# Determination of the strain along [110] under uniaxial stress at which Ca2GeO4 (I4/mmm) attains a target volume per atom

The strain along [110] under uniaxial stress at which the volume per atom of Ca2GeO4 (I4/mmm) reaches 11.69 Å³, within 0.01 Å³, was sought by calculations at the PBEsol level with ABINIT 10.8.3. Only the settings 0, +0.5, +1 and +1.5 % can be used for the runs.

At 0 %, a value of 11.59 Å³ was obtained in the first run. A value that is too low has been obtained up to this point. Since stretching a crystal usually gives it more volume, the setting +1 % is selected next, and the result is 11.65 Å³. The last two results, joined by a straight line, place the target at about +1.67 %. At +1.5 %, the nearest setting available, 11.69 Å³ was obtained. This lies within the tolerance, and the search is ended.